It is asked which of 9 films with (010) faces has an ionisation energy of 5.93 eV, within 0.06 eV. The ionisation energy is calculated with PBEsol in Quantum ESPRESSO for one candidate at a time. For each candidate, the mean nearest-neighbour distance has already been calculated. The values are given below.

```
candidate         crystal structure    film  mean nearest-neighbour distance (Å)
La2S2O(010)                    Pnma   8.1 Å                                2.488
Zn3CdO4(010)                     Cm   8.3 Å                                1.951
Ti2N2O(010)                      Cc   7.7 Å                                1.868
HfSnO4(010)                  P2_1/c   9.6 Å                                2.011
Ga2In2SbAs3(010)                 Cm   6.3 Å                                2.533
AlGa2N3(010)                   Imm2  18.9 Å                                1.896
Al2GaInN4(010)                   Cm   6.4 Å                                1.874
MgCoF4(010)                    Cmmm   6.6 Å                                1.948
Bi2O3(010)                   P2_1/c  12.1 Å                                2.143
```

The choice is guided by a trend seen in earlier results for films with (010) faces: among them, a larger mean nearest-neighbour distance mostly goes with a lower ionisation energy.

A value of 5.34 eV results for MgCoF4(010), the first candidate.

To raise the result, a crystal with a smaller mean nearest-neighbour distance is required, and Ti2N2O(010), with 1.868 Å, is selected. It gives 6.33 eV.

A straight line through the last two results places the target at a mean nearest-neighbour distance of about 1.900 Å. Of the candidates left, AlGa2N3(010) comes nearest, with 1.896 Å, and it gives 5.95 eV.

The result lies within the tolerance of the target, so this is the crystal that was looked for, and the search is concluded after three runs.